The thickness of a film with (110) faces at which the surface energy of MoSiGe (I4mm) reaches 2.105 J/m², within 0.004 J/m², is sought by calculations with PBEsol in GPAW. No settings other than 4.6, 6.9, 9.2 and 11.5 Å were considered in the runs.

At 6.9 Å, the first run yields 2.163 J/m². Too high a value is obtained, so a second run is made at 4.6 Å to establish the direction. The result is 2.103 J/m². This result lies within the tolerance, so no further runs are made.